The aim was to find, among 12 crystals that contain titanium, one whose mean nearest-neighbour distance is 2.221 Å to within 0.020 Å, calculating candidates one after another with PBEsol in VASP 6.6.1. The mean atomic mass, already known for every candidate, is listed below.

```
candidate           mean atomic mass (u)
ZrTi2NiSi4 (Pmm2)                  44.75
LaYTi2S6 (Fm-3m)                   51.59
Hf2TiNb2N5 (R3m)                   66.07
TiN (Pm-3m)                        30.94
HfTi7N8 (P2/m)                     39.10
Ti3Nb2N5 (I4/mmm)                  39.94
LiLaTi2O6 (Amm2)                   33.76
ZrTiCd2O6 (P4/mmm)                 45.99
Hf3TiC4 (P4/mmm)                   78.92
TiZnBi2O6 (R3)                     62.72
ZrTiMo2N4 (Pmm2)                   48.38
Ti4GeSnO12 (C2)                    31.93
```

Earlier results for crystals that contain titanium show that those with a higher mean atomic mass mostly have a larger mean nearest-neighbour distance, which guides the choice among these candidates.

Starting with TiZnBi2O6, we obtain 2.017 Å.

Since the result is too low, we chose Hf3TiC4, whose mean atomic mass is higher at 78.92 u, and obtained 2.224 Å.

The target, 2.221 Å, is thus matched within the tolerance, and the search ends with this crystal after two runs.